At what strain along [100] under uniaxial stress is the density of AlIn3Sb2P2 (Amm2) equal to 4.932 g/cm³, within 0.004 g/cm³? We settle this with PBEsol calculations in VASP. Only the settings -2, -1, 0, +1 and +2 % can actually be computed here.

Starting at 0 %, we obtain 4.954 g/cm³. So far the result is too high. We know that stretching a crystal usually lowers its density. That points us to +1 %, and this run gives 4.931 g/cm³. That is within the tolerance, so the search ends here after two runs. If we interpolate between the runs, the value hits 4.932 g/cm³ exactly at roughly +0.96 %.